At which strain along [0001] under uniaxial stress does the band gap of BaTiO3 (R3m) come to 2.59 eV? The answer is found by calculations with PBE in the unnamed code. A deviation of up to 0.01 eV is accepted. Runs are possible only at the following settings: -1.5, -1, -0.5 and 0 %.

A first calculation is made at 0 %. It returns 2.62 eV. With -1 %, the second run gives 2.55 eV. It is chosen because the first run, made at the end of the range, gave a value that is too high. Only one side of the range was left to search.

A linear estimate from the last two runs puts the target near -0.43 %. The closest setting that can be used is -0.5 %. It gives 2.59 eV. This meets the tolerance. The workflow ends the search.